Finding a crystal with a wanted band gap among crystals of space group C2/m that contain oxygen

The question here is which of 8 crystals of space group C2/m that contain oxygen has a band gap of 0.780 eV, within 0.100 eV. The band gap is calculated one candidate at a time with PBEsol+D3(BJ) in GPAW. The crystal structures used here had been relaxed beforehand with a different method, PBE. Each candidate's mean atomic mass is known in advance and appears in the table below.

| candidate | mean atomic mass (u) |
|---|---|
| In2Ge2O7 | 44.26 |
| AlGaO3 | 28.94 |
| GaInO3 | 46.51 |
| Li5In3O4 | 36.93 |
| Li2AlGaO4 | 21.82 |
| Mg2In2O5 | 39.80 |
| In3Cu5O4 | 60.52 |
| In3Ag5O4 | 78.98 |

Among crystals of space group C2/m that contain oxygen, the band gap has mostly been found to decrease as the mean atomic mass becomes higher in earlier results, so this helped decide which candidate to try next.

Starting with AlGaO3, the band gap comes out as 3.017 eV. The result lies above the target, so In3Cu5O4 is tried next, as its mean atomic mass is higher (60.52 u). It gives 0.000 eV. The last two results give a straight line. The target lies at a mean atomic mass of about 52.36 u. Of the candidates left, GaInO3 is closest (46.51 u). It gives 1.152 eV. At this point the search has to end. The results so far, read together with the rule we followed, point to a mean atomic mass somewhere between 46.51 u and 60.52 u, but there is no candidate left to try in that interval. Of the three runs, the one for GaInO3 came nearest, giving 1.152 eV.